Aim: find the strain along [001] under uniaxial stress at which Si7Sn3 (I-4m2) has a transverse strain of −0.43 %, within 0.04 %, using r2SCAN in VASP. Calculations can be done at -1.5, -0.75, +0.75 and +1.5 % and at no other settings.

At −0.75 %, the first run gives 0.22 %. The current result is too high. This points to +1.5 %, because a crystal that is stretched in one direction usually shrinks across it, and the run at +1.5 % gives −0.42 %. The target, −0.43 %, is reached within tolerance, so the search ends here after two runs.